For Mo2Te3Se (Pmm2), find the share of Mo replaced by W at which the lattice parameter b comes to 13.910 Å within 0.003 Å. Each run is a calculation with rev-vdW-DF2 in VASP. Runs can be done only at 0, 25, 50, 75 and 100 %.

Starting at 0 %, the result is 13.878 Å. Result of the first run: too low, at an extreme setting. That leaves the settings on one side only. Next: 50 %, which gives 13.904 Å.

Since the last step helped but fell short, 75 % comes next. It gives 13.911 Å. This is within the tolerance, so the search ends here. An interpolation between the runs puts exactly 13.910 Å at about 71.4 %.